The aim is to find the biaxial strain in the (001) plane at which the mean nearest-neighbour distance of CuPb2TeO6 (I4/m) reaches 2.089 Å, within 0.001 Å. This is determined from r2SCAN+rVV10 calculations in the unnamed plane-wave code. No runs can be made at settings other than -1, 0, +1 and +2 %.

The search begins at 0 %, which gives 2.082 Å. So far the result is too low. It is known that stretching a crystal usually moves its atoms apart. This points to +2 % as the next setting, and it gives 2.089 Å. With this result the target of 2.089 Å is met within the tolerance, after two runs in total.